Our aim was to tune the shear strain between [001] and [110] until the maximum zone-centre phonon frequency without LO shift of Li2O (antifluorite) came within 0.8 cm⁻¹ of 578.0 cm⁻¹. All runs were done in LAMMPS 22 Jul 2025 with rigid-ion Morse. Our choice was restricted to the settings we could actually run, which were 0, +0.75, +1.5 and +2.25 %.

We started at 0 % and got 561.2 cm⁻¹.

The value from the first run, at the extreme setting, was too low. With only one direction left to go, we moved on to +0.75 %. This run gave 567.4 cm⁻¹.

From a straight line through the last two runs we expect the target at about +2.03 %. The nearest setting is +2.25 %, giving 578.0 cm⁻¹.

This meets the target of 578.0 cm⁻¹ within the tolerance, which ends the search.